Our question is at what biaxial strain in the (100) plane the electronic permittivity of TlCl (Cmcm) reaches 5.298, allowing a tolerance of 0.006. To answer it, we run calculations with PBEsol in VASP 6.6.1. Only -0.5, 0, +0.5 and +1 % are available as settings for the runs, and any answer must be chosen from among them.

Our first calculation, at +1 %, yields 5.266.

Since the first run sat at the edge of the available settings and its value was too low, all remaining candidates lie on one side. Of these, +0.5 % comes next, and it gives 5.302. The result lies within the tolerance, which means the search is finished. Reaching 5.298 took two runs.